### Search over biaxial strain in the (11-20) plane for a target mean nearest-neighbour distance in Al5Ga3As8 (P3m1)

At which biaxial strain in the (11-20) plane does the mean nearest-neighbour distance of Al5Ga3As8 (P3m1) come to 2.422 Å, within 0.003 Å? Calculations with PET-MAD-S 1.6 in UPET 0.3.1 are used to answer this. The available settings were limited to -2.4, -1.2, 0, +1.2 and +2.4 %.

At -1.2 %, the first run yields 2.439 Å.

With the value too high, the choice of the next setting follows from the fact that stretching a crystal usually moves its atoms apart. It is -2.4 %, with a result of 2.422 Å. With this value inside the tolerance, the search stops after two runs.